**Setting the pressure to reach a chosen lattice parameter c in Mg2SiSnN4 (I-4)**

The task is to set the pressure so that the lattice parameter c of Mg2SiSnN4 (I-4) is 8.83 Å, give or take 0.01 Å. We use PET-OMat-S+D3(BJ) calculations in UPET. Only the following settings are possible for the runs: 0, 2, 4 and 8 GPa.

We begin with a run at 2 GPa. It gives 8.78 Å. It is known that pressure usually shortens the lattice parameters. The current value is too low, so the next setting was 0 GPa. This run gave 8.83 Å. So the target of 8.83 Å is met within the tolerance. It took two runs.